At which pressure does the density of TiSi2 (Fddd) equal 4.13 g/cm³, within 0.01 g/cm³? r2SCAN calculations in the unnamed plane-wave code are used to answer this. Runs are available at 0, 2, 4 and 6 GPa and at no intermediate or further settings.

The first run, at 6 GPa, gives 4.28 g/cm³. It is known that pressure raises the density. With the current value too high, this points to 4 GPa as the next setting. The run gave 4.23 g/cm³. A linear estimate based on the last two runs gives 0.0 GPa. This is rounded to the nearest available setting, 0 GPa, which gives 4.12 g/cm³. The result is within the tolerance, which ends the search. In total, three runs were needed.